Finding the pressure that gives ScAlBi2O6 (P4/mmm) a wanted lattice parameter c

For ScAlBi2O6 (P4/mmm) I look for the pressure that brings the lattice parameter c to 7.768 Å within 0.004 Å. The runs are PW91 calculations done in SIESTA 5.4.2. The available settings are limited to 0, 2, 4 and 6 GPa. No other settings can be run.

The run at 6 GPa comes first and gives 7.712 Å. Because pressure usually shortens the lattice parameters, a value that is too low tells me which side to search. I choose 4 GPa and obtain 7.740 Å. A straight line through the last two runs reaches the target at about 2.0 GPa. The nearest setting available is 2 GPa, which gives 7.765 Å. This meets the target of 7.768 Å within the tolerance, so no further run is needed.

Below, in order of execution, are all the runs covered in this entry.

```
pressure (GPa)  c (Å)
6               7.712
4               7.740
2               7.765
```